The search concerns H3SeC4 (P2_1/c) and asks which pressure brings its effective hole mass to 1.913 mₑ, within 0.050 mₑ. The answer is obtained from r2SCAN+D3(BJ) calculations in the unnamed code. Calculations are available only at 0, 1, 2, 3 and 4 GPa.

The first run, at 0 GPa, gives 2.393 mₑ. A value that is too high at the very edge of the range leaves only one direction open. Accordingly, 2 GPa is tried next, with a result of 1.713 mₑ. The last two results, joined by a straight line, point to about 1.4 GPa. The nearest available setting is used, at 1 GPa, and gives 1.925 mₑ. The value is thus close enough to the target of 1.913 mₑ, and the search concludes.

A complete list of the runs, in the order in which they were made, is given in the table below.

| pressure (GPa) | hole mass (mₑ) |
|---|---|
| 0 | 2.393 |
| 2 | 1.713 |
| 1 | 1.925 |